Using PBE+D3(BJ) in GPAW, we search for the pressure at which the mean nearest-neighbour distance of MgF2 (rutile) equals 1.974 Å, give or take 0.002 Å. Calculations are available only at 0, 2, 4 and 6 GPa, so the answer has to be one of these settings.

The search opens with a run at 6 GPa, which gives 1.947 Å. 2 GPa is the next choice: the value is too low, and pressure usually brings the atoms closer together. It yields 1.974 Å. This lies within the tolerance, so 1.974 Å counts as reached after two runs in total.